At which biaxial strain in the (0001) plane does the volume per atom of Bi5SbTe7Se2 (P3m1) hit 33.31 Å³, within 0.02 Å³? We find out by running r2SCAN+D3(BJ) calculations in the unnamed code. We can run the calculations at -0.5, 0, +0.5 and +1 % and at no other settings.

Starting point: −0.5 %, which gives 33.02 Å³.

So far the result is too low. We know that stretching a crystal usually gives it more volume, so that points to +0.5 % as the next setting. It gives 33.31 Å³. That result is within the tolerance, which wraps up the search after two runs.